Finding the biaxial strain in the (0001) plane that gives HfCdB2O6 (R-3) a wanted density

The question here concerns HfCdB2O6 (R-3): what biaxial strain in the (0001) plane brings its density to 6.209 g/cm³, give or take 0.006 g/cm³? Calculations with PBEsol, carried out in GPAW 26.7.0, provide the answer. Runs can be made at 0, +0.8, +1.6 and +2.4 %, but not at values in between or beyond these.

Starting at 0 %, we obtain 6.279 g/cm³. The result up to this point is too high. It is known that stretching a crystal usually lowers its density, so the setting has to be shifted accordingly, and with +1.6 % the calculation gives 6.206 g/cm³. Since this is within the tolerance, no further runs are needed, and the search ends after two runs. An interpolation between the runs places the setting for exactly 6.209 g/cm³ at about +1.534 %.